To find the thickness of a film with (010) faces that gives HfMo (Cmmm) a surface energy of 1.588 J/m² (within 0.004 J/m²), I ran Quantum ESPRESSO 7.5 with PBE at several settings. The calculations can only be done at 7.4, 9.8, 12.3 and 14.7 Å, so those are the values to pick from.

I began with a run at 14.7 Å. It came out at 1.573 J/m².

The value from the first run was too low, and that run already used an extreme setting. So the search can only go one way. 9.8 Å comes next and gives 1.586 J/m².

This lies within the tolerance of the target. The search took two runs.